Here we search among crystals. There are 11 magnesium-doped crystals to choose from. We want a maximum gap near the Fermi level of 0.757 eV (within 0.100 eV). Each calculation uses the unnamed code with r2SCAN and covers one candidate.

Earlier calculations give the distance to the site's neighbours of each candidate. They are listed below.

```
candidate     crystal structure                             defect  mean distance to neighbours (Å)
YSc3AlN5                     Cm         Mg-doped, cell of 30 atoms                             2.30
Cd2TeSe                    P3m1         Mg-doped, cell of 32 atoms                             2.71
Cu2BiSbS4                Pmn2_1         Mg-doped, cell of 32 atoms                             2.50
AlGaInP3                   P3m1         Mg-doped, cell of 24 atoms                             2.50
SiO2                     rutile         Mg-doped, cell of 48 atoms                             1.94
InBi2SbTe4S2                  –  Mg-doped, sheet, cell of 20 atoms                             2.91
ZrO2                     P2_1/c         Mg-doped, cell of 24 atoms                             2.18
Cd5HgSe5S                    R3         Mg-doped, cell of 24 atoms                             2.56
Al4Ga2As3P3                P3m1         Mg-doped, cell of 48 atoms                             2.49
ScInSi2O7                    C2         Mg-doped, cell of 44 atoms                             2.14
BeCdSn2As4                I-42m         Mg-doped, cell of 40 atoms                             2.55
```

Here a rule from magnesium-doped crystals helps. As the distance to the site's neighbours goes up, the maximum gap near the Fermi level mostly goes down in these crystals. We choose accordingly.

We start with Mg-doped ZrO2. The result is 3.353 eV.

Too high, so the next pick has a larger distance to the site's neighbours. That is Mg-doped Cd5HgSe5S, at 2.56 Å, and it comes out at 0.967 eV.

Above the target, so the next candidate should have a larger distance to the site's neighbours. Mg-doped Cd2TeSe, at 2.71 Å, gives 0.745 eV.

This crystal meets the target, 0.757 eV, and we stop after three runs.